# How the biaxial strain in the (001) plane controls the density of Ba2NbFeO6 (Amm2)

For Ba2NbFeO6 (Amm2), where does the density hit 6.263 g/cm³, to within 0.007 g/cm³, as we vary the biaxial strain in the (001) plane? We find out with PBE in VASP 6.6.1. Keep in mind, though, that runs are possible at -1.5, -1, -0.5 and 0 % and nowhere in between.

Beginning at -1.5 %, the result is 6.368 g/cm³.

The value so far is too high, and since stretching a crystal usually lowers its density, the next setting to try is -1 %, which gives 6.319 g/cm³.

The linear estimate from the last two runs is about -0.43 %. We take -0.5 %, as close as we can get, which gives 6.264 g/cm³.

So we have hit the target of 6.263 g/cm³ within the tolerance, and it took three runs in total.